Cd4Te2SeS (Pmm2): adjusting the share of Cd replaced by Mg to obtain a set mean nearest-neighbour distance

The aim of this part was to find the share of Cd replaced by Mg at which the mean nearest-neighbour distance of Cd4Te2SeS (Pmm2) reached 2.6064 Å, within 0.0040 Å. To answer this, calculations were run with PBEsol in GPAW. The only settings at which runs could be carried out were 0, 25, 50, 75 and 100 %.

A first run was made at 50 %. It gave 2.5977 Å. The value was below the target. Since one run could not show the direction, a second run was made at 0 %, which gave 2.6320 Å. The target was enclosed by the runs at 0 % and 50 %. A run at 25 %, between them, gave 2.6187 Å. Although the target of 2.6064 Å fell between the results of 25 % and 50 %, neither of these neighbouring settings came within the tolerance, so the search found no setting. The nearest result was 2.5977 Å, obtained with 50 %. Linear interpolation placed the target at roughly 40 %.